Starting from 12 crystals of space group P-6m2, candidates were calculated one by one with PET-OMat-S in UPET to find one with a shear modulus of 83.1 GPa, within 4.0 GPa.

Before the search, the mean nearest-neighbour distance of each candidate was already known from earlier calculations:

```
candidate    mean nearest-neighbour distance (Å)
ZrCo6Ge5Sn                                2.4752
Cr4GaSiC2                                 2.1193
Ca2SbBr                                   3.0671
TiCo6Si3Ge3                               2.3797
Nb3CN2                                    2.2487
TaMn6Al3As3                               2.5409
Li6CS                                     2.1550
Cu6PtRh                                   2.5949
Zr2NCl                                    2.4432
Ca2BiBr                                   3.2077
Ca2AsBr                                   2.9392
Co2SbP                                    2.3905
```

Earlier results for crystals of space group P-6m2 showed that those with a larger mean nearest-neighbour distance mostly had a lower shear modulus. This guided the choice of candidates.

The first candidate was TiCo6Si3Ge3, with a shear modulus of 114.3 GPa.

The result was above the target, and the next candidate was chosen with a larger mean nearest-neighbour distance. This was Cu6PtRh (2.5949 Å), which gave 51.5 GPa.

From the last two results, a straight line pointed to a mean nearest-neighbour distance of about 2.4866 Å. The remaining crystal closest to this was ZrCo6Ge5Sn, with 2.4752 Å. Its result was 83.8 GPa.

This crystal met the target of 83.1 GPa and was therefore the one sought.